## Looking through crystals that contain sulfur for a suitable density

There are 11 crystals that contain sulfur to choose from, and the one wanted has a density of 5.064 g/cm³, to within 0.100 g/cm³. Its density is found by calculations with PBE in VASP 6.6.1, done for one candidate after another. Each candidate's mean atomic mass is known in advance and appears in the table below.

| candidate | mean atomic mass (u) |
|---|---|
| GaSeS2 (P4/mmm) | 53.2 |
| SiS5 (F-43m) | 31.4 |
| SiGeS3 (P-6m2) | 39.4 |
| Si3S2 (I4/mmm) | 29.7 |
| BeSn2S3 (P6/mmm) | 57.1 |
| Cd3S2 (Pm-3m) | 80.3 |
| Ga2PtS4 (P3m1) | 66.1 |
| MgBeS3 (P-3m1) | 25.9 |
| BeS2 (I-42d) | 24.4 |
| SnS (rock salt) | 75.4 |
| PbS (I4_1md) | 119.6 |

Previous results for crystals that contain sulfur indicate that the density is mostly higher where the mean atomic mass is higher. This relation guided the search.

Starting with GaSeS2, the density comes out as 3.875 g/cm³. Since the result is below the target, a crystal with a higher mean atomic mass is chosen next. This is SnS, whose mean atomic mass is 75.4 u, and it gives 5.019 g/cm³. The result is within the tolerance, which means this crystal is the answer, found after two runs.